One at a time, 10 crystals that contain aluminium are calculated with PBE in VASP 6.6.1 until one gives a Young's modulus of 312.6 GPa within 9.0 GPa. For each candidate, the formation energy from earlier calculations is shown below.

\begin{tabular}{lrr}
\hline
candidate & structure & formation energy (eV/atom) \\
\hline
Al2CuAg & P2/m & -0.05 \\
AlNiCu & P3m1 & -0.16 \\
Al2Co & I4/mmm & -0.42 \\
Al2InN3 & Immm & -0.54 \\
AlN & zinc blende & -1.39 \\
Sc2AlGaN4 & R3m & -1.20 \\
AlNi & CsCl type & -0.66 \\
Al5AuS8 & F-43m & -0.92 \\
Al4Sb3As & Amm2 & -0.22 \\
LiAl5S8 & F-43m & -1.12 \\
\hline
\end{tabular}

Earlier results for crystals that contain aluminium indicate that those with a higher formation energy mostly have a lower Young's modulus, which is used to guide the search. First in line is Al5AuS8, with a Young's modulus of 90.0 GPa. Since the value is too low, Sc2AlGaN4 is tried next, having a lower formation energy of -1.20 eV/atom. It yields 317.1 GPa. With a result of 317.1 GPa, Sc2AlGaN4 reaches the target of 312.6 GPa in two runs.